**A crystal with a given Debye temperature among crystals of space group P6_222**

We look among 10 crystals of space group P6_222 for a Debye temperature of 223.77 K within 20.00 K, calculating one candidate after another with r2SCAN in the unnamed code. Each candidate's mean nearest-neighbour distance, taken from earlier calculations, is listed below.

```
candidate,mean nearest-neighbour distance (Å)
NbSi2,2.58
WSi2,2.56
TaSi2,2.57
ZnTe,2.69
NbGe2,2.67
VSi2,2.47
MoPb2,2.97
NbPb2,3.00
WGe2,2.65
MoSn2,2.90
```

The choice is guided by earlier results for crystals of space group P6_222: a larger mean nearest-neighbour distance mostly means a lower Debye temperature. For ZnTe, tried first, the Debye temperature comes out at 247.74 K. Too high, hence MoPb2, with mean nearest-neighbour distance 2.97 Å, which is larger. It gives 219.55 K. This is the crystal sought. The search took two runs.